## GaB3AsN3 (Cm): setting the lattice parameter a by changing the pressure

This search looks for the pressure at which the lattice parameter a of GaB3AsN3 (Cm) comes to 13.66 Å, within 0.04 Å. Each run uses rev-vdW-DF2 in Quantum ESPRESSO 7.5. Only the values 0, 2, 3 and 4 GPa can be sampled in the calculations.

A first run at 0 GPa yields 14.14 Å.

The last value was too high. It is known that pressure usually shortens the lattice parameters. This points to 3 GPa as the next setting. The run gave 13.44 Å.

A straight line through the last two runs reaches the target at about 2.1 GPa. The nearest available setting is 2 GPa, which gives 13.63 Å.

The value is within the tolerance. No further runs are needed. The search took three runs.

The following table gives all runs above, in the sequence in which they were made.

| pressure (GPa) | a (Å) |
|---|---|
| 0 | 14.14 |
| 3 | 13.44 |
| 2 | 13.63 |